Finding the pressure for a target change in volume per atom in ZrMn4Al8 (I4/mmm)

This run series determines the pressure at which the change in volume per atom of ZrMn4Al8 (I4/mmm) reaches -4.54 %, within 0.20 %. Each run is a PBEsol calculation in VASP 6.6.1. Calculations are restricted to the settings 2, 4, 6 and 8 GPa.

At 2 GPa, the first run gives -1.26 %. With 6 GPa, the second run gives -3.57 %. It is chosen because the first run, made at the end of the range, gave a value that is too high. Only one side of the range was left to search. The linear estimate through the two latest points is 7.7 GPa. Rounded to an available setting, this is 8 GPa. The calculation there gives -4.62 %. The target of -4.54 % is reached within the tolerance. The search stops after three runs.